### Tuning the minimum direct gap of GeSe (single layer) by biaxial strain in its plane

The question is at which biaxial strain in its plane the minimum direct gap of GeSe (single layer) reaches 1.35 eV, within 0.02 eV. I answer it with PBE calculations in GPAW. The protocol allows runs at 0, +1.5, +3 and +6 % and at no other settings.

At 0 %, the first calculation yields 1.15 eV. +1.5 % is my second choice: the first run sat at one end of the available settings and returned a value that was too low, so the remaining options all lie on one side. The run with +1.5 % gives 1.25 eV. The linear estimate from the last two runs is about +3.0 %. The closest setting is +3 %. It gives 1.35 eV. This is close enough to 1.35 eV, so no further run is needed.